**Finding the strain along [100] under uniaxial stress that gives YSc4GaN6 (P2/m) a chosen volume per atom**

Using SevenNet-l3i5 in SevenNet, we look for the strain along [100] under uniaxial stress that brings the volume per atom of YSc4GaN6 (P2/m) to 12.150 Å³, within 0.020 Å³. The set of possible runs is fixed: 0, +1.5, +3 and +4.5 %.

We start at 0 %, which gives 11.842 Å³. The value so far is too low. Since stretching a crystal usually gives it more volume, the next run moves to +1.5 %, which gives 11.944 Å³. A linear estimate from the last two runs gives about +4.5 %. The nearest setting we can use is +4.5 %, and it yields 12.159 Å³. This meets the target of 12.150 Å³ within the tolerance, so no further runs are needed.